# Target ionisation energy for BP (wurtzite): search over thickness of a film with (11-20) faces

The aim is to find the thickness of a film with (11-20) faces at which BP (wurtzite) has an ionisation energy of 5.933 eV, to within 0.010 eV. Calculations use r2SCAN in the unnamed code. We can run the calculation at 4.7, 6.3, 7.9 and 9.5 Å, but not at any other setting.

Starting from 7.9 Å, the calculation returns 5.850 eV. The result falls short of the target. To find the direction, we run at 6.3 Å and obtain 5.875 eV. Right direction, not far enough: we move on to 4.7 Å and obtain 5.935 eV. The result is close enough to 5.933 eV, and no further runs are needed.